### Matching a wanted ionisation energy among films with (100) faces

The task is to find, among 10 films with (100) faces, one with an ionisation energy of 6.9 eV within 0.1 eV. The ionisation energy is calculated with MS2 in VASP, candidate by candidate. Structures come from an earlier relaxation with PBEsol. Earlier calculations have already provided the band gap of every candidate:

| candidate | crystal structure | film | band gap (eV) |
|---|---|---|---|
| Al5As4P(100) | I-4m2 | 8.0 Å | 1.442 |
| Al3In2As5(100) | Imm2 | 4.1 Å | 1.986 |
| TeSe(100) | C2 | 22.3 Å | 0.420 |
| ZrO2(100) | – | 8 Å, O at the surface | 3.914 |
| Zr3Se2O4(100) | – | 8 Å, Se at the surface | 2.117 |
| TaNO(100) | C2/m | 18.6 Å | 2.334 |
| Si2Ge(100) | C2/m | 17.5 Å, H-capped | 1.182 |
| AlGa4AsP4(100) | Imm2 | 7.8 Å | 1.360 |
| K2HgO2(100) | I4/mmm | 7.8 Å | 1.578 |
| Zr3S2O4(100) | – | 8 Å, S at the surface | 1.704 |

The choice is guided by earlier results for films with (100) faces: there, a larger band gap mostly means a higher ionisation energy.

The first calculation, for Al3In2As5(100), gives 5.6 eV. Too low. We move to a larger band gap and take TaNO(100) (2.334 eV), which gives 6.9 eV. The target of 6.9 eV is met, and the search ends with this crystal.